The aim is to find the biaxial strain in the (001) plane at which the volume per atom of W3O8 (Cmmm) reaches 11.917 Å³, within 0.030 Å³. This is determined from CHGNet 0.3.0 calculations in the chgnet package. The available settings are limited to -1.5, -0.75, 0, +0.75 and +1.5 %.

The first run, at +1.5 %, gives 12.527 Å³. The next run uses +0.75 % and gives 12.349 Å³. It was chosen because the value so far is too high and stretching a crystal usually gives it more volume. Fitting a straight line to the last two results puts the target near -1.07 %. The run is made at -0.75 %, the nearest available setting, giving 12.013 Å³. From a straight line through the two latest points, the target lies at about -1.18 %. At -1.5 %, the nearest setting, the result is 11.846 Å³. No setting meets the target. -1.5 % and -0.75 % are neighbouring settings whose results bracket 11.917 Å³, but neither lies within the tolerance. The closer one is -1.5 %, with 11.846 Å³. A straight line between the two results reaches 11.917 Å³ at about -1.18 %.